The search covers 8 crystals of space group R3m that contain oxygen, looking for a band gap of 0.486 eV within 0.080 eV. I calculated the band gap for one candidate at a time, with TPSS in VASP 6.6.1. The crystal structures themselves had been relaxed beforehand with a different method, r2SCAN. What we did know from the start is the mean atomic mass of each crystal:

| candidate | mean atomic mass (u) |
|---|---|
| ScZn3InO6 | 41.1 |
| TiBiO3 | 61.0 |
| SrZrO2 | 52.7 |
| SrHfO2 | 74.5 |
| BiFeO3 | 62.6 |
| ScBiO3 | 60.4 |
| ScGe3H3O6 | 27.8 |
| RuBiO3 | 71.6 |

Among crystals of space group R3m that contain oxygen, a higher mean atomic mass has mostly gone with a smaller band gap in earlier results. I used that to guide the choice.

1. Starting with ScBiO3, the calculated band gap is 2.988 eV.
2. That is too high, so the next candidate should have a higher mean atomic mass: SrHfO2, with a mean atomic mass of 74.5 u. It gives 0.492 eV.

That does it: SrHfO2 gives 0.492 eV, within range of 0.486 eV, after two runs in total.